## Log: screening crystals of space group Cmcm by band gap

I want to find which of 8 crystals of space group Cmcm has a band gap of 2.924 eV, within 0.200 eV. I calculate the band gap for one candidate at a time with PBE in CP2K 2026.2. The crystal structures had been relaxed with PBEsol before these calculations.

Known beforehand for all candidates: the mean atomic mass, as follows.

```
candidate,mean atomic mass (u)
NaH2ClO,15
TaB,96
ZnTe,96
KH2ClO,19
LiH2ClO,12
K2CrO4,28
Al2SiO5,20
RbKHgO2,71
```

From what I have seen before for crystals of space group Cmcm, the band gap tends to fall as the mean atomic mass rises. I pick candidates on that basis.

I started with LiH2ClO and got 5.660 eV.

The result is above the target, so I picked RbKHgO2, with a higher mean atomic mass of 71 u. Result: 2.221 eV.

The result is below the target, so I picked K2CrO4, with a lower mean atomic mass of 28 u. Result: 3.017 eV.

Good enough: this crystal meets the target, and it took three runs.